Finding the strain along [110] under uniaxial stress that gives Na2Zn2SeC (P4mm) the wanted minimum direct gap

The question is at which strain along [110] under uniaxial stress the minimum direct gap of Na2Zn2SeC (P4mm) reaches 1.256 eV, within 0.004 eV. I answered it with HSE06@PBE calculations in GPAW. The crystal structures were relaxed beforehand with a different method, PBEsol. Runs are limited to -1.5, 0, +1.5 and +3 %, and no other settings are available.

The first run, at 0 %, gives 1.284 eV. The value is above the target, but a single run doesn't show the direction. A second run at +1.5 % gives 1.256 eV. That sits within the tolerance of the target, so no further runs are needed. Total: two runs.